The task was to find, by calculation with SevenNet-0 in SevenNet 0.13.0, the pressure at which AlGa3Sb4 (P3m1) has a volume per atom of 27.810 Å³ within 0.200 Å³. Keep in mind that we can run it at 0, 2, 4 and 6 GPa, and at no other setting.

The first run was at 0 GPa, with a result of 30.120 Å³.

The value so far is too high. Since pressure lowers the volume per atom, the next setting belongs on the side that corrects this, so I tried 2 GPa, which gives 28.893 Å³.

Drawing a straight line through the last two results puts the target at roughly 3.8 GPa. The closest setting I could use was 4 GPa, and it gave 27.922 Å³.

This result is close enough to 27.810 Å³, so no further runs are needed. The search took three runs in total.